Finding the biaxial strain in the (0001) plane that gives PtSn (NiAs type) a chosen basal-plane product of resistivity and mean free path

This record follows a search for the biaxial strain in the (0001) plane that brings the basal-plane product of resistivity and mean free path of PtSn (NiAs type) to 8.520 ×10⁻¹⁶ Ω m², within 0.020 ×10⁻¹⁶ Ω m². All runs used PBEsol in VASP. Calculations are available only at the following settings: -3.6, -2.4, -1.2 and 0 %.

The search begins with a run at 0 %. The result is 8.471 ×10⁻¹⁶ Ω m². With the first run at the edge of the range and its value too low, there is just one direction left. We continue with -1.2 % and obtain 8.514 ×10⁻¹⁶ Ω m². This is within the tolerance, so the search stops here.